Which of 11 crystals of four elements reaches a mean nearest-neighbour distance of 2.405 Å? A deviation of up to 0.030 Å is accepted. The candidates are calculated one after the other, using PET-MAD-S 1.6 in UPET 0.3.1.

The mean atomic mass is available for all candidates. The table shows it.

| candidate | structure | mean atomic mass (u) |
|---|---|---|
| K5BaSrSb3 | I-4m2 | 78.57 |
| InBAsP | P-4m2 | 57.88 |
| AlGaInSb3 | Cm | 96.13 |
| CuAgIrRu | P3m1 | 116.18 |
| Mg2Cd2HgSe5 | P3m1 | 86.89 |
| LuAl2GaS6 | R3 | 49.10 |
| Y2Sc3AlN6 | C2/m | 35.31 |
| TiNb3Al2C2 | P3m1 | 50.57 |
| GaAuGeTe4 | I-4 | 121.39 |
| Cs2Pb2I3Cl3 | Pmm2 | 116.73 |
| Ca3Ag3SbP2 | P-6 | 69.73 |

Among crystals of four elements, a higher mean atomic mass mostly goes with a larger mean nearest-neighbour distance. Earlier results show this. The search uses it as a guide. The search starts with GaAuGeTe4. The calculated mean nearest-neighbour distance is 2.645 Å. The value lies above the target. So the next candidate should have a lower mean atomic mass. AlGaInSb3 is chosen, at 96.13 u. Its result is 2.687 Å. The rule of thumb fails for AlGaInSb3. Its result lies further from the target. Other factors besides the mean atomic mass matter. Since the value is too high, K5BaSrSb3 follows. Its mean atomic mass of 78.57 u is lower. The calculation gives 3.585 Å. Against expectation, K5BaSrSb3 moved the result away from the target. The mean atomic mass does not explain everything. Since the value is too high, Y2Sc3AlN6 follows. Its mean atomic mass of 35.31 u is lower. The calculation gives 2.216 Å. By a straight line through the last two points, the target needs a mean atomic mass of about 41.28 u. Of the remaining crystals, LuAl2GaS6 is closest with 49.10 u. It yields 2.408 Å. This crystal matches the target of 2.405 Å. The search is complete after five runs.